### Selecting from crystals of space group Imm2 by shear modulus

Among 10 crystals of space group Imm2, we look for one with a shear modulus of 12 GPa, within 2 GPa. The shear modulus is calculated with MACE-MPA-0+D3(BJ) using MACE 0.3.16, for one candidate after another. For each candidate, the mean nearest-neighbour distance is known from earlier calculations:

| candidate | mean nearest-neighbour distance (Å) |
|---|---|
| Ga2BP3 | 2.1114 |
| TaNbP2 | 2.4879 |
| Mg2ZnCd2S5 | 2.4315 |
| BaMgMnO3 | 2.2042 |
| Al2SeS2 | 2.3039 |
| In5SbAs2P2 | 2.6073 |
| Mg2ZnBe2O5 | 1.7642 |
| Al2BSbAs2 | 2.2501 |
| MgHg4Te5 | 2.8126 |
| CdHg4Te4S | 2.7293 |

Among crystals of space group Imm2, earlier results show a general pattern: where the mean nearest-neighbour distance is larger, the shear modulus is mostly lower. This helps guide the search.

The search starts with Mg2ZnCd2S5, which gives 18 GPa. This is above the target. A larger mean nearest-neighbour distance should help. TaNbP2 has a mean nearest-neighbour distance of 2.4879 Å, and its result is 134 GPa. The result for TaNbP2 moved away from the target, against the rule of thumb. So the mean nearest-neighbour distance is not all that counts. The search continues. We are above the target, and a crystal with a larger mean nearest-neighbour distance comes next: CdHg4Te4S, at 2.7293 Å. Its result is 12 GPa. Since the result lies within the tolerance of the target, this is the crystal we were searching for.